## Searching crystals of space group I4/mmm for a given formation energy

Of 9 crystals of space group I4/mmm, one is sought whose formation energy is -0.4295 eV/atom, within 0.0600 eV/atom. Runs use SevenNet-0 in SevenNet 0.13.0, one candidate after another. Known in advance for every candidate is its mean atomic mass, given here.

```
candidate  mean atomic mass (u)
CaPd2Si2                  61.82
Mg4CuO5                   24.08
LuGa2Ni2C                 73.97
Na5Br4F                   45.36
Ga2SeO2                   50.08
Mg4CuS5                   32.11
CoNi2Sn6                  98.73
Mg4CuSe5                  55.56
CeAl2Ga2                  66.71
```

Among crystals of space group I4/mmm, a higher mean atomic mass has mostly gone with a higher formation energy in earlier results. The search uses this as a guide, within crystals of space group I4/mmm.

Starting with Mg4CuS5, the result is -1.1114 eV/atom. Since the value is too low, Mg4CuSe5 is chosen for its higher mean atomic mass of 55.56 u. Its result is -0.9421 eV/atom. Too low. The next candidate should have a higher mean atomic mass, so LuGa2Ni2C (73.97 u) is tried. It gives -0.1941 eV/atom. A straight line through the last two results puts the target at a mean atomic mass of about 68.18 u. Of those left, CeAl2Ga2 comes nearest (66.71 u) and gives -0.4425 eV/atom. Having found the crystal that meets the target, the search stops after four runs.